# Solution: choosing among crystals that contain carbon by longitudinal speed of sound

We look among 12 crystals that contain carbon for one with a longitudinal speed of sound of 8.65 km/s, within 0.20 km/s. Each candidate is calculated separately with PET-OMAD-S in UPET. The mean atomic mass is already known for every candidate and is listed below.

| candidate | structure | mean atomic mass (u) |
|---|---|---|
| ZrTiC2 | Pmmn | 40.8 |
| Y3InC | Pm-3m | 78.7 |
| TiB12C2 | R-3m | 13.4 |
| Hf3CN2 | C2/m | 95.9 |
| TaSi5C6 | R3 | 32.8 |
| Si7C3 | Imm2 | 23.3 |
| Nb2VCN2 | I4mm | 46.1 |
| Hf2SiC | R-3m | 99.3 |
| Nb2WCN2 | P3m1 | 68.3 |
| Cd2AgCCl | Imma | 76.0 |
| Si2Ge2PbC | Cm | 70.1 |
| Ta4Nb2AsPC4 | Cm | 88.6 |

Earlier results for crystals that contain carbon show that those with a higher mean atomic mass mostly have a lower longitudinal speed of sound. We use this to decide which candidate to try next. Our first candidate, TiB12C2, gives 12.04 km/s. The value exceeds the target. Next is Nb2VCN2, with a higher mean atomic mass, namely 46.1 u. The calculation gives 8.03 km/s. From the last two results, a linear estimate gives a mean atomic mass of about 41.0 u. Among the crystals not yet calculated, ZrTiC2 is closest with 40.8 u. Its result is 8.58 km/s. We have found the crystal we were looking for, after three runs.